Sought: the strain along a shortest lattice vector under uniaxial stress that brings the mean nearest-neighbour distance of MgSn2O3 (single layer) to 2.072 Å, within 0.001 Å. Each run uses PET-OMAD-S in UPET. Only the settings 0, +1, +2 and +4 % are available for calculation, and no values in between can be run.

The search begins at 0 %, with a result of 2.055 Å. It is known that stretching a crystal usually moves its atoms apart. Because the current value is too low, the next run used +1 % and obtained 2.059 Å. A linear estimate puts the target at roughly +4.2 %, so the next run is at +4 %, the closest setting. It gives 2.072 Å. This is within the tolerance. The search is complete after three runs.